The aim was a band gap of 7.26 eV for Li8GeO6 (R-3), with a tolerance of 0.02 eV, reached by varying the biaxial strain in the (0001) plane. All runs were done in GPAW 26.7.0 at the GLLB-SC level. All crystals were taken in structures that had already been relaxed with PBEsol. Runs were available for -0.8, 0, +0.8 and +1.6 %, and only for these.

The run at 0 % came first and yielded 7.22 eV.

Too low so far. The direction could not be told from one run, so a run at +1.6 % was added, which gave 6.98 eV.

The last step went the wrong way, so -0.8 %, on the other side, was run next. It gave 7.33 eV.

Neither -0.8 % nor 0 % gave a result within the tolerance, although the target of 7.26 eV lay between their results and no available setting lay between them. The closest result was 7.22 eV, for 0 %. A straight line between the two results reached the target at about -0.29 %.